# Finding the pressure that gives NiB (Cmcm) a wanted electron mean free path at 300 K

Question: at what pressure is the electron mean free path at 300 K of NiB (Cmcm) equal to 12.7 nm, within 0.1 nm? Method: PBEsol calculations with the unnamed plane-wave code. Keep in mind that runs can be done at 0, 3, 6, 9 and 12 GPa and nowhere in between.

Start with 0 GPa: the result is 11.6 nm. The first result, taken at an end of the range, was too low. That leaves settings on one side only, so we go on with 3 GPa, which yields 12.0 nm. From the last two runs, a linear estimate puts the target at about 8.2 GPa. At 9 GPa, the nearest available setting, the result is 12.7 nm. This meets the target within the tolerance, and the search ends.